We searched 9 crystals that contain silicon for a maximum zone-centre phonon frequency without LO shift of 467 cm⁻¹ within 20 cm⁻¹, running PET-MAD-S 1.6+D3(BJ) in UPET on one candidate at a time.

Each candidate's mean nearest-neighbour distance, taken from earlier calculations, is given in the table.

| candidate | structure | mean nearest-neighbour distance (Å) |
|---|---|---|
| CdAg2SiTe4 | I-42m | 2.63 |
| Ru4Si3Ge | R3 | 2.39 |
| ZrTiPt2Si2 | Pmn2_1 | 2.51 |
| FeSi | P2_13 | 2.25 |
| SiGeN2 | R3m | 1.81 |
| SiSnSe3S | P3m1 | 2.55 |
| Hf3Si3N8 | C2 | 1.79 |
| HfSi4C5 | I-4m2 | 1.92 |
| HfSi2O6 | C222 | 1.65 |

For crystals that contain silicon, a larger mean nearest-neighbour distance had mostly come with a lower maximum zone-centre phonon frequency without LO shift in earlier results, so the search followed that trend. The maximum zone-centre phonon frequency without LO shift of CdAg2SiTe4, the first candidate, was 345 cm⁻¹. The result was below the target, so ZrTiPt2Si2 came next, at a smaller mean nearest-neighbour distance of 2.51 Å. It gave 418 cm⁻¹. A straight line through the last two results put the target at a mean nearest-neighbour distance of about 2.43 Å. Of those left, Ru4Si3Ge came nearest, at 2.39 Å, and gave 408 cm⁻¹. For Ru4Si3Ge, the value went the wrong way, which showed that the mean nearest-neighbour distance was not the only factor. We carried on. Since the result was too low, we chose FeSi, with a smaller mean nearest-neighbour distance of 2.25 Å. It gave 478 cm⁻¹. This was the crystal the search had been looking for, found after four runs.